**Finding a crystal with a chosen density of states near the Fermi level among crystals that contain silicon**

The aim is to find which of 10 crystals that contain silicon has a density of states near the Fermi level of 0.33 states/eV per atom, within 0.01 states/eV per atom. The density of states near the Fermi level is calculated for one candidate at a time with PBE+D3(BJ) in CP2K 2026.2. The calculations used crystal structures that had been relaxed beforehand with PBE. Below, the table lists the mean atomic mass of each candidate, which is already known.

| candidate | mean atomic mass (u) |
|---|---|
| Si3Sn2 (Imm2) | 64.33 |
| Si3GeC2 (I-4m2) | 30.15 |
| ZnSiSbAs (R3m) | 72.54 |
| BaSi2 (CdI2 type) | 64.50 |
| BaSi2 (I4/mmm) | 64.50 |
| Si2GeC (P3m1) | 35.20 |
| BaSi2 (P6/mmm) | 64.50 |
| Si3C (P3m1) | 24.07 |
| SrAl2Si2 (P-3m1) | 39.55 |
| Si2Ge5C3 (R3m) | 45.54 |

The next candidate was chosen using a trend from earlier results for crystals that contain silicon: a higher mean atomic mass mostly goes with a higher density of states near the Fermi level.

SrAl2Si2 is calculated first, with a result of 0.11 states/eV per atom. The result is below the target, so we choose a crystal with a higher mean atomic mass, namely BaSi2 (CdI2 type) (64.50 u). It gives 0.28 states/eV per atom. A linear estimate from the last two results points to a mean atomic mass of about 71.84 u. The closest remaining candidate is ZnSiSbAs, with 72.54 u, which gives 0.33 states/eV per atom. This crystal is therefore the one the search was looking for.